The aim is a volume per atom of 16.357 Å³ for MnNiSb (half-Heusler), within 0.020 Å³, by changing the biaxial strain in the (001) plane. Each setting was calculated with LDA, using SIESTA. Since the calculations can only be done at 0, +0.75, +1.5 and +2.25 %, the question really comes down to which of these settings gets closest.

The first run, at 0 %, gives 15.967 Å³.

The current result is too low, and stretching a crystal usually gives it more volume. Putting those two together, the next setting to try was +0.75 %. It gave 16.090 Å³.

A linear estimate from the last two runs suggests +2.38 %. I ran the nearest available setting, +2.25 %, and got 16.348 Å³.

Since this is within the tolerance, the search is finished, with three runs in total.